Using PBE+rVV10L in VASP, we look for the biaxial strain in the (001) plane that brings the mean nearest-neighbour distance of Ba2TiTaO6 (P4/mmm) to 2.152 Å, within 0.002 Å. Runs are available at -3, -2, -1 and 0 % and at no other setting, so the answer must be one of these.

Our first setting is 0 %. It gives 2.185 Å. The last value is too high, and stretching a crystal usually moves its atoms apart. So we step to -1 %, where the calculation returns 2.175 Å.

We fit a straight line to the last two runs and read off about -3.3 %. The run at -3 %, nearest to that, gives 2.153 Å. This result meets the target within the tolerance, and the search ends.